# Selection from crystals with the half-Heusler structure that contain bismuth on the basis of density

We require a crystal, from 13 crystals with the half-Heusler structure that contain bismuth, whose density is 11.216 g/cm³ (tolerance 0.200 g/cm³). Each candidate is calculated in turn with VASP at the PBEsol level. For guidance, the mean atomic mass of each candidate, already known, is tabulated below.

```
candidate  mean atomic mass (u)
MgMnBi                    96.07
NbFeBi                   119.24
ScNiBi                   104.21
TaFeBi                   148.59
ErNiBi                   144.98
CePtBi                   181.39
LuPtBi                   193.01
MgCuBi                    98.94
ScPtBi                   149.67
LuNiBi                   147.55
MgHgBi                   144.62
TaRuBi                   163.67
LiTbBi                   124.95
```

Earlier results for crystals with the half-Heusler structure that contain bismuth show that those with a higher mean atomic mass mostly have a higher density. This guides the choice of candidates.

First candidate: MgCuBi, giving a density of 7.748 g/cm³. Next comes ErNiBi, chosen for its higher mean atomic mass of 144.98 u because the last result was too low, and it yields 11.084 g/cm³. The result lies within tolerance of the target of 11.216 g/cm³, so the search closes with this crystal.